### Finding the thickness of a film with (11-20) faces that gives Ga2SbAs (R3m) its desired ionisation energy

The aim here is to find the thickness of a film with (11-20) faces at which Ga2SbAs (R3m) attains an ionisation energy of 5.03 eV, to within 0.02 eV. The answer comes from calculations with PBEsol, run in the unnamed code. Within this study, a crystal can be computed at 4.2, 6.3, 8.3 and 10.4 Å only.

The search begins at 8.3 Å, where the result is 4.74 eV. Too low, then, though one run cannot tell which way to adjust. A second run at 4.2 Å produces 5.02 eV. That is close enough to the target of 5.03 eV, so the search stops after two runs.